The task is to find the thickness of a hydrogen-capped film with (110) faces at which SiC (zinc blende) has an ionisation energy of 5.158 eV, within 0.006 eV. The runs use LDA in GPAW 26.7.0. The crystal structures were relaxed beforehand with another method, PBE. Only the following settings are available: 6.2, 9.3, 12.4 and 15.5 Å.

Run one is made at 15.5 Å and gives 5.121 eV. Result of the first run: too low, at an extreme setting. That leaves the settings on one side only. Next: 12.4 Å, which gives 5.137 eV. Not far enough yet, so the search continues past the last setting to 6.2 Å, with 5.236 eV. With the target between the results at 6.2 Å and 12.4 Å, a setting in between, 9.3 Å, gives 5.162 eV. Here the result meets the target of 5.158 eV within the tolerance, and the search is finished.